Which biaxial strain in the (100) plane gives the wanted mean nearest-neighbour distance for Ge9Sn (Imm2)

At which biaxial strain in the (100) plane does the mean nearest-neighbour distance of Ge9Sn (Imm2) equal 2.4402 Å, within 0.0020 Å? Calculations with r2SCAN in GPAW settle it. Settings are fixed in advance. They are -3, -2, -1 and 0 %, and runs are possible at these only.

A first calculation at -1 % gives 2.4569 Å. So far the result is too high. Since stretching a crystal usually moves its atoms apart, the search moves to -3 %. That run gives 2.4249 Å.

A linear estimate from the last two runs points to about -2.0 %. The closest setting that can be used is -2 %. The result there is 2.4404 Å. This lies within the tolerance. The search took three runs.